## Search over thickness of a film with (11-20) faces for a target ionisation energy in Zn3BeSeS3 (R3m)

At which thickness of a film with (11-20) faces does the ionisation energy of Zn3BeSeS3 (R3m) reach 5.89 eV, within 0.02 eV? Calculations with PBEsol in Quantum ESPRESSO answer this. Runs are possible only at 3.8, 5.6, 7.5 and 9.4 Å.

At 5.6 Å, the first run gives 6.03 eV. One point cannot show which way lowers the value, so a second run is made at 9.4 Å: 5.90 eV. The target of 5.89 eV is met within the tolerance, and the search is complete after two runs.